## The biaxial strain in the (100) plane that gives Sr2ZrSnO6 (I4/m) a chosen mean nearest-neighbour distance

For Sr2ZrSnO6 (I4/m), the mean nearest-neighbour distance depends on biaxial strain in the (100) plane. The aim is a value of 2.1718 Å, within 0.0020 Å. The calculations are done with rigid-ion Morse in LAMMPS. The settings at which a calculation may be performed are restricted to -2.4, -1.6, -0.8 and 0 %.

The search begins at 0 %. There the value is 2.1761 Å. So far the result was too high. It is known that stretching a crystal usually moves its atoms apart. That pointed to -0.8 % as the next setting. The run gave 2.1651 Å. No setting meets the target of 2.1718 Å. The target lies between the results for -0.8 % and 0 %. These two settings are neighbours. Neither result is within the tolerance. The closest is 0 %, at 2.1761 Å. A straight line between the two results reaches 2.1718 Å at about -0.31 %.